Which of 10 crystals that contain arsenic has a density of 4.179 g/cm³, within 0.100 g/cm³? To answer this, we calculated the density of the candidates one at a time, with CHGNet 0.3.0 in the chgnet package.

The following table lists the candidates together with their mean atomic mass, known in advance.

| candidate | mean atomic mass (u) |
|---|---|
| Na3As (P6_3/mmc) | 36 |
| BaNi2As2 (C2/m) | 81 |
| KFe2As2 (I4/mmm) | 60 |
| Mn2BiAsO6 (R3) | 49 |
| Al4GaSbAs4 (R3m) | 60 |
| Al2BAs3 (P3m1) | 48 |
| B2AsP (P-4m2) | 32 |
| BaMn2As2 (I4/mmm) | 79 |
| Al5As2P2N (R3m) | 36 |
| CdSiAs2 (I-42d) | 73 |

Among crystals that contain arsenic, a higher mean atomic mass has generally gone together with a higher density in earlier results, so the search was steered accordingly.

For Mn2BiAsO6, the first candidate, the density turned out to be 6.068 g/cm³.

Since the value lay above the target, the next candidate was B2AsP, which has a lower mean atomic mass of 32 u, and its calculation returned 4.177 g/cm³.

That matches the target of 4.179 g/cm³, and the search was complete.